The question considered here is which biaxial strain in the (001) plane brings the volume per atom of NaLaZr2O6 (Imm2) to 14.43 Å³, to within 0.04 Å³. It is answered by calculations in SevenNet 0.13.0 with SevenNet-0. Runs were possible at 0, +1.2, +2.4 and +3.6 % only, and the discussion below is confined to these settings.

Beginning at 0 %, the first run returns 13.94 Å³. At +2.4 %, the calculation gives 14.34 Å³. This setting was selected because the preceding value was too low and because stretching a crystal usually gives it more volume. Since the direction was correct but the step too small, the search proceeds further, to +3.6 %, where the value is 14.54 Å³. The search ends without a setting that meets the tolerance. The settings +2.4 % and +3.6 % are adjacent, and their results enclose the target of 14.43 Å³, but both lie outside the permitted deviation. The closest result is that of +2.4 %, namely 14.34 Å³. Interpolating linearly between the two gives an estimate of about +2.9 %.